At which pressure does the volume per atom of TiSi2 (Fddd) reach 13.61 Å³, within 0.08 Å³? This question is answered by calculations with PET-OMAD-S in UPET. Calculations can be carried out only at the following settings: 0, 4, 8 and 12 GPa.

A first calculation is made at 8 GPa. The result is 13.08 Å³. The value obtained so far is too low. Since pressure lowers the volume per atom, the next run uses 0 GPa, which gives 13.79 Å³.

As the target lies between the values found at 0 GPa and 8 GPa, the next calculation uses 4 GPa. It gives 13.41 Å³. The results for the neighbouring settings 0 GPa and 4 GPa enclose the target of 13.61 Å³, but both miss the tolerance. Of the two, 0 GPa is closer, at 13.79 Å³. A linear fit between them suggests that the target would be met at about 1.9 GPa.

For reference, the following table summarises every run in the sequence in which it was performed.

| pressure (GPa) | volume per atom (Å³) |
|---|---|
| 8 | 13.08 |
| 0 | 13.79 |
| 4 | 13.41 |